For Ag3Pt (Cu3Au type), the biaxial strain in the (001) plane is sought at which the Fermi velocity comes to 8.44 ×10⁵ m/s (within 0.01 ×10⁵ m/s). Calculations with PBEsol in GPAW with local orbitals were used for this. The structures used were not relaxed with the present method but had been relaxed earlier with r2SCAN. It should be kept in mind that calculations are possible at 0, +0.75, +1.5 and +2.25 % and at no other settings.

Starting at 0 %, the result is 8.40 ×10⁵ m/s.

The first run was made at an extreme of the available settings, and its result was too low. Only settings on one side therefore remain, so +0.75 % was tried next. This gave 8.45 ×10⁵ m/s.

The result is close enough to the target of 8.44 ×10⁵ m/s, and two runs were needed in total.

An interpolation between the calculated points places exactly 8.44 ×10⁵ m/s at roughly +0.600 %.